A target bulk modulus among crystals that contain chromium

Which of 12 crystals that contain chromium has a bulk modulus of 43 GPa, within 8 GPa? We calculate the bulk modulus for one candidate at a time, using PBE in the unnamed plane-wave code. The formation energy of each candidate has been calculated before. These results are collected below.

```
candidate,structure,formation energy (eV/atom)
Cr3InN4,Pm-3m,0.04
CrW2O9,Cmmm,-1.81
ZrHfCrN3,I4mm,-1.26
Nb2CrWN2,P4mm,-0.75
Cr7Mo6,R-3m,0.10
TaCrC2,P4/mmm,-0.22
Cr2F5,C2/c,-2.46
CrCo2Si,Heusler,-0.31
NbCrW2P2,P4mm,-0.27
CrAl3Cd2S8,R-3m,-0.91
Sc6Cr2CN,Fm-3m,-0.32
CrAlCdS4,Imma,-0.85
```

We can make use of earlier results for crystals that contain chromium. In those, the formation energy and the bulk modulus mostly rise together, so a higher formation energy points to a higher bulk modulus. We begin with Cr7Mo6. Its bulk modulus comes out as 255 GPa. That is too high, so next we pick a crystal with a lower formation energy: CrW2O9, at -1.81 eV/atom. It gives 168 GPa. The value is above the target. We therefore choose Cr2F5, which has a lower formation energy of -2.46 eV/atom, and obtain 42 GPa. This is within the tolerance of the target, so this crystal is the one we were looking for.